The biaxial strain in the (001) plane at which the effective hole mass of SnSiO4 (I4_1md) reaches 1.36 mₑ, within 0.01 mₑ, is sought. It is determined by calculations with r2SCAN in VASP 6.6.1. Only the settings -2.4, -1.2, 0, +1.2 and +2.4 % can be used for runs.

The initial run is carried out at 0 % and gives 1.41 mₑ. As the result is too high and a single run does not indicate the direction, a second calculation is performed at +1.2 %, yielding 1.47 mₑ. A straight line through the last two runs reaches the target at about −1.0 %. The nearest available setting, −1.2 %, gives 1.36 mₑ. The target of 1.36 mₑ is thus reached within the tolerance, and the search ends here.